Problem: at which share of Ca replaced by Ag does the mean nearest-neighbour distance of Ca (fcc) reach 3.1776 Å, to within 0.0500 Å? This is answered by calculations with r2SCAN in VASP 6.6.1. We may carry out runs at 0, 25, 50, 75 and 100 % and at no intermediate or additional settings.

Starting at 75 %, the calculation gives 3.0780 Å.
Too low, but the direction cannot be judged from one point. A second run at 100 % gives 2.9047 Å.
Linearly, the target would lie at about 61 %. The closest setting available is 50 %. It gives 3.1937 Å.
This falls within the tolerance, which ends the search.